**Selecting a crystal with a target elastic constant C11 from crystals that contain aluminium**

We searched 13 crystals that contain aluminium for a crystal whose elastic constant C11 equals 91.06 GPa to within 7.00 GPa, calculating one candidate at a time with PET-OMat-S in UPET. The formation energy of each candidate, known from earlier calculations, is listed below.

| candidate | structure | formation energy (eV/atom) |
|---|---|---|
| Al2In4P3N3 | P3m1 | −0.16 |
| AlNi2Cu | P3m1 | −0.34 |
| Al2NiRu | Heusler | −0.68 |
| Al5Sb2P3 | R3m | −0.36 |
| Al3Ga3Sb5P | P3m1 | −0.15 |
| AlFe6AsN2 | I-42m | −0.18 |
| AlGaCo2Cu2Ru2 | P4mm | −0.01 |
| Al7Cd | P4/mmm | 0.07 |
| Al6SbN5 | P3m1 | −1.12 |
| Al2CoIr | Heusler | −0.79 |
| ZrAl2 | cubic Laves | −0.53 |
| HfAl2 | cubic Laves | −0.44 |
| NbAl5 | P6_322 | −0.22 |

Earlier results for crystals that contain aluminium had shown a tendency for those with a higher formation energy to have a lower elastic constant C11, and the search made use of this.

The first candidate was NbAl5, for which the elastic constant C11 came out as 190.45 GPa. The result was too high, so a crystal with a higher formation energy was chosen next: Al7Cd, with a formation energy of 0.07 eV/atom. It gave 92.00 GPa. This crystal met the requirement, and the search ended after two runs.